# Searching crystals that contain yttrium for a crystal with the wanted formation energy

You want to know which of 11 crystals that contain yttrium comes to a formation energy of -0.45 eV/atom, give or take 0.10 eV/atom. I work through them one at a time with PBE in CP2K 2026.2.

We already have the volume per atom for every candidate from earlier calculations. They are:

| candidate | structure | volume per atom (Å³) |
|---|---|---|
| Y4PClO4 | P2/m | 17.14 |
| YAuO2 | P3m1 | 16.76 |
| LaYO3 | P3m1 | 15.35 |
| Y3TaO7 | Cmcm | 13.38 |
| LiYF4 | R-3m | 13.26 |
| K2LaYTe4 | C2/m | 38.03 |
| KYF4 | R-3m | 16.55 |
| Y4Te2Se | R-3m | 29.11 |
| Lu2Y2SO5 | C2 | 16.08 |
| YTaGe2 | Pmc2_1 | 19.31 |
| Y2InN3 | I4/mmm | 14.41 |

For crystals that contain yttrium, earlier results show the volume per atom and the formation energy mostly rising together. I use this to pick the next candidate.

For Y2InN3, the first candidate, the formation energy comes out at -1.09 eV/atom. The result falls short, so a crystal with a larger volume per atom comes next. For YTaGe2 (19.31 Å³) I get -0.38 eV/atom. It falls within the tolerance, so this crystal is the one, found after two runs.